At which biaxial strain in the (110) plane does the volume per atom of MgAg6Cl8 (Fm-3m) reach 22.101 Å³, within 0.020 Å³? We answer this with GFN1-xTB calculations in tblite. Runs are only possible at the settings -1.6, -0.8, 0, +0.8 and +1.6 %.

The first run, at 0 %, gives 22.173 Å³.

So far the result is too high. It is known that stretching a crystal usually gives it more volume, so -0.8 % is the next setting to try. It gives 22.055 Å³. Neither -0.8 % nor 0 % gives a result within the tolerance, although the target 22.101 Å³ lies between them and no setting lies in between. Of the two, -0.8 % is closer, with 22.055 Å³. A linear estimate places the target at about -0.49 %.